At which pressure does the change in volume per atom of Sr2TiBr2N2 (I4/mmm) come to -7.60 %, within 0.50 %? We answer this with SevenNet-l3i5+D3(BJ) calculations in SevenNet. The search is limited to the settings 5, 10, 15 and 20 GPa.

The first run is at 20 GPa. It gives -18.48 %. An extreme setting was tried first. The value there is too low. Only one direction is left open. Setting 10 GPa is run next. It yields -11.96 %. Draw a straight line through the last two points. It meets the target near 3.3 GPa. At 5 GPa, the closest setting, we get -7.59 %. This is close enough. The search is complete after three runs.